This experiment searches 15 crystals that contain indium for a minimum direct gap of 1.322 eV, with a tolerance of 0.100 eV. The minimum direct gap of each candidate is obtained separately with G0W0@PBE in VASP. Geometries were taken from a prior relaxation with PBEsol. Known mean atomic mass of the candidates:

```
candidate     structure  mean atomic mass (u)
In2Ge2O7           C2/m                 44.26
YScInN3            I4mm                 48.45
ScGa2InO6          P3m1                 39.52
Al5InAs6             Cm                 58.27
AlGaIn2SbAs3       Pmm2                 84.11
LiInC          P6_3/mmc                 44.59
AlGaIn2Te6           P1                109.19
YGa2InO6          P-3m1                 43.92
ScAlIn2N4            Pm                 44.70
Al3InN4            P3m1                 31.47
YAlInN3            P3m1                 45.45
Al2Ga3InP6        P-4m2                 46.98
GaIn3P4           P-43m                 67.26
AlIn3P4            P3m1                 61.92
ScAlInN3           P3m1                 38.13
```

Earlier work on crystals that contain indium shows that a higher mean atomic mass is mostly found together with a smaller minimum direct gap, and this is used to direct the search. The search starts with Al3InN4, which gives 2.587 eV. Too high. Moving to a higher mean atomic mass, the search takes AlIn3P4, whose mean atomic mass is 61.92 u, and obtains 1.758 eV. Linear estimate from the last two results: a mean atomic mass of about 77.93 u. The closest candidate left is AlGaIn2SbAs3, at 84.11 u, which gives 0.740 eV. Estimate (straight line through the last two results): mean atomic mass about 71.42 u. Nearest remaining: GaIn3P4 (67.26 u). Result: 1.377 eV. This is the crystal that was sought, and the search ends.